Among 13 crystals that contain tellurium, which one reaches a transverse speed of sound of 2.35 km/s within 0.04 km/s? Stillinger-Weber calculations in LAMMPS test one candidate at a time.

The mean atomic mass of each candidate is already known:

| candidate | structure | mean atomic mass (u) |
|---|---|---|
| Zn4Cd2Te3S3 | Cm | 80 |
| ZnCd3Hg4Te8 | Cm | 139 |
| Zn2Cd2TeSe2S | P3m1 | 84 |
| Zn3CdTeSe3 | R3m | 84 |
| Cd3HgTeSeS2 | Amm2 | 101 |
| Zn3CdTe4 | P-43m | 102 |
| Cd4Te2SeS | R3m | 102 |
| Zn2CdHgTe2Se2 | Pc | 107 |
| Zn3Cd2Te4Se | R3m | 101 |
| Cd5Hg3Te6SeS | P1 | 128 |
| Zn3Cd3Te5Se | P3m1 | 104 |
| ZnHg3Te2Se2 | Pm | 135 |
| CdHg3Te3Se | Cm | 147 |

Among crystals that contain tellurium, a higher mean atomic mass has mostly gone with a lower transverse speed of sound in earlier results, and the search uses this as a guide. Starting with Cd5Hg3Te6SeS, the result is 1.72 km/s. To raise the result, a crystal with a lower mean atomic mass is taken: Zn3CdTeSe3 (84 u). Its result is 2.36 km/s. This is the crystal that was looked for, and the search stops here.